# Matching a wanted maximum atomic spin moment within crystals of two elements

The maximum atomic spin moment should be 2.750 μB, within 0.100 μB. Candidates: 12 crystals of two elements, calculated in turn with LDA in Elk. Structures were relaxed beforehand with PBEsol.

Each candidate's density of states near the Fermi level is already known from earlier calculations, as listed below.

| candidate | structure | DOS within 0.2 eV of the Fermi level (states/eV per atom) |
|---|---|---|
| AlFe | CsCl type | 1.093 |
| Fe3Ni | Cu3Au type | 2.052 |
| Fe3Pd | Cu3Au type | 1.229 |
| CrC | rock salt | 1.087 |
| MnNi | CsCl type | 0.858 |
| NdB6 | Pm-3m | 1.841 |
| FeO | rock salt | 0.754 |
| FePd | CsCl type | 1.541 |
| CoSi | CsCl type | 0.985 |
| MnS | rock salt | 0.699 |
| Mn3Sn | P6_3/mmc | 1.269 |
| VPd3 | Cu3Au type | 1.796 |

Earlier results for crystals of two elements show that those with a higher density of states near the Fermi level mostly have a smaller maximum atomic spin moment. This guides the choice of the next candidate.

1. The first candidate is MnS. Its maximum atomic spin moment comes out as 3.749 μB.
2. Too high, so a crystal with a higher density of states near the Fermi level is next: CoSi (density of states near the Fermi level 0.985 states/eV per atom). It gives 0.282 μB.
3. From the last two results on a straight line, the target lies at about 0.781 states/eV per atom in density of states near the Fermi level. The run on FeO (0.754 states/eV per atom) gives 3.521 μB.
4. A straight line through the last two results puts the target at a density of states near the Fermi level of about 0.809 states/eV per atom. Nearest remaining: MnNi (0.858 states/eV per atom), which gives 3.282 μB.

Outcome of the search: no match. By the guiding rule and the data, the wanted density of states near the Fermi level lies between 0.858 states/eV per atom and 0.985 states/eV per atom, and no untried candidate has a value between these two. Runs made: four runs. Closest value: 3.282 μB, for MnNi.